Finding the strain along [001] under uniaxial stress at which AlAs (zinc blende) reaches a target basal-plane lattice thermal conductivity at 300 K

Target: a basal-plane lattice thermal conductivity at 300 K of 63.01 W/(m K) ± 0.10 W/(m K) for AlAs (zinc blende). Runs with PET-OMAD-S in UPET 0.3.1 vary the strain along [001] under uniaxial stress until the target is met. Runs are possible only at -1.6, -0.8, +0.8 and +1.6 %.

The first try uses −1.6 % and yields 64.71 W/(m K). The first run uses the setting at one end of the range and gives a value that is too high. Only settings on one side remain, so −0.8 % comes next. It gives 64.08 W/(m K). The linear estimate from the last two runs is about +0.56 %. We run at +0.8 %, the closest available setting, and get 63.00 W/(m K). This lies within the tolerance, so the search ends after three runs.